The question is at which share of Te replaced by Se the lattice parameter a of ScTe (P6_3/mmc) reaches 4.13 Å, within 0.02 Å. Calculations with r2SCAN in VASP 6.6.1 answer it. Runs are available only at 0, 25, 62.5, 87.5 and 100 %.

The first setting is 87.5 %. It gives 3.86 Å.
The value is below the target. The direction is not yet known. A second run at 100 % gives 3.83 Å.
The step went the wrong way, so the search turns back. The run at 62.5 % gives 3.93 Å.
The value moved toward the target but fell short. So the next run goes further, to 25 %. It gives 4.03 Å.
The result is closer but not yet there. A run further on, at 0 %, gives 4.14 Å.
This is within the tolerance of the target, so the search stops.

Each run described above appears in the table below. The order is the order of computation.

\begin{tabular}{lr}
\hline
share replaced (\%) & a (Å) \\
\hline
87.5 & 3.86 \\
100 & 3.83 \\
62.5 & 3.93 \\
25 & 4.03 \\
0 & 4.14 \\
\hline
\end{tabular}